I tried to determine the biaxial strain in the (11-20) plane at which Al2Ga3InP3N3 (P31m) reaches a volume per atom of 16.48 Å³, allowing a deviation of 0.05 Å³. All runs were done with MS2 in GPAW. The settings available to me were -1.5, 0, +1.5 and +3 %, and no others.

I started at 0 % and got 16.13 Å³. The value so far was too low. Since stretching a crystal usually gives it more volume, I moved to +3 %, which gave 16.75 Å³. Using the last two runs for a linear estimate, I expected the target at roughly +1.7 %. At +1.5 %, the closest setting I had, the result was 16.45 Å³. That is close enough to the target of 16.48 Å³, and the search ended after three runs.